## Searching crystals that contain tellurium for a wanted mean nearest-neighbour distance

Among 10 crystals that contain tellurium, I'm looking for one whose mean nearest-neighbour distance comes to 2.3484 Å, within 0.0100 Å. Method: PBEsol in GPAW, one candidate per run.

The candidates, with their mean atomic mass, which is known already:

| candidate | mean atomic mass (u) |
|---|---|
| TaTe4 (P4/mcc) | 138.3 |
| Cd2HgTe2S (Imm2) | 118.8 |
| Ge6Te2Se3S (C2/m) | 80.0 |
| Hg2TeS (P-4m2) | 140.2 |
| GaAuTe2 (I4/mcm) | 130.5 |
| LiAlTe2 (R3m) | 72.3 |
| MnTe (I-4m2) | 91.3 |
| Zr6TiTe2 (P-62m) | 94.5 |
| NiSbTe2S2 (P-6m2) | 83.3 |
| AlGa3Te2S4 (Cm) | 62.0 |

Earlier results for crystals that contain tellurium show that those with a higher mean atomic mass mostly have a larger mean nearest-neighbour distance as well. That guides which candidate to try. The first run is for NiSbTe2S2: 2.6061 Å. The result is above the target, so the next candidate should have a lower mean atomic mass. AlGa3Te2S4 has 62.0 u and comes out at 2.3521 Å. That is the one. Finished after two runs.